**The change in volume per atom across chlorine-doped crystals and the search for a desired value**

Which of 10 chlorine-doped crystals attains a change in volume per atom of 3.599 %, within a tolerance of 0.200 %? Candidates are calculated in turn, at the r2SCAN level in the unnamed plane-wave code.

The distance to the site's neighbours of every candidate is already known from previous calculations. The values are as follows.

```
candidate    crystal structure                      defect  mean distance to neighbours (Å)
CdAs2                   I4_122  Cl-doped, cell of 24 atoms                             3.05
CsAg3S2                   C2/m  Cl-doped, cell of 36 atoms                             2.97
Ga2CuAsSe2               I-4m2  Cl-doped, cell of 30 atoms                             2.69
HfCu2Se3                  C2/m  Cl-doped, cell of 24 atoms                             2.88
Ge                    P6_3/mmc  Cl-doped, cell of 72 atoms                             2.76
MgZn4CdO6                   Cm  Cl-doped, cell of 24 atoms                             2.43
Zn3CdTe2SeS                 Cm  Cl-doped, cell of 32 atoms                             2.77
Ni2SiO4                 spinel  Cl-doped, cell of 28 atoms                             2.12
CaCuO2                  P4/mmm  Cl-doped, cell of 32 atoms                             2.12
FeSbO4                    Cmmm  Cl-doped, cell of 24 atoms                             2.39
```

Which candidate to try is decided with reference to chlorine-doped crystals, for which earlier work shows that a larger distance to the site's neighbours is mostly accompanied by a smaller change in volume per atom.

We begin with Cl-doped MgZn4CdO6, which gives 5.884 %.

This is too high, so a crystal with a larger distance to the site's neighbours is taken next: Cl-doped Ge, whose distance to the site's neighbours is 2.76 Å. It gives 0.988 %.

Of the candidates not yet calculated, Cl-doped Ga2CuAsSe2, with a distance to the site's neighbours of 2.69 Å, lies nearest to the linear estimate of 2.58 Å. It gives 1.719 %.

Taken together, the results so far and the rule that guided the search require the sought crystal to have a distance to the site's neighbours between 2.43 Å and 2.69 Å, yet none of the candidates still untried falls within that interval. The closest result, 1.719 %, was that of Cl-doped Ga2CuAsSe2.